Calculations with r2SCAN+rVV10 in VASP, one candidate at a time, look for a density of states near the Fermi level of 0.82 states/eV per atom within 0.02 states/eV per atom among 11 crystals that contain iron. The structures used had been relaxed with rev-vdW-DF2.

Mean atomic mass, already known, for each candidate:

```
candidate          mean atomic mass (u)
FeSe (rock salt)                     67
CrFeCl4 (Cm)                         42
FeBr2 (CdI2 type)                    72
FeCl2 (CdI2 type)                    42
FeCuTeSe (Pmm2)                      81
FeI2 (CdI2 type)                    103
FeBN2 (P-3m1)                        24
FeBr2 (P-3m1)                        72
CdFeO2 (P4/mmm)                      50
FeS (P4/nmm)                         44
FeSe (NiAs type)                     67
```

Earlier results for crystals that contain iron show that a higher mean atomic mass mostly goes with a higher density of states near the Fermi level. This guides the choice of candidates.

First candidate: FeCl2, 0.70 states/eV per atom. Below the target, so a higher mean atomic mass is tried next. CdFeO2, at 50 u, gives 0.34 states/eV per atom. Against the rule of thumb, the result for CdFeO2 moved away from the target. Mean atomic mass alone does not decide it. Search continues. Since the result falls short, the next pick has a higher mean atomic mass: FeBr2 (CdI2 type) at 72 u, yielding 0.81 states/eV per atom. This crystal is the one looked for, and the search ends here.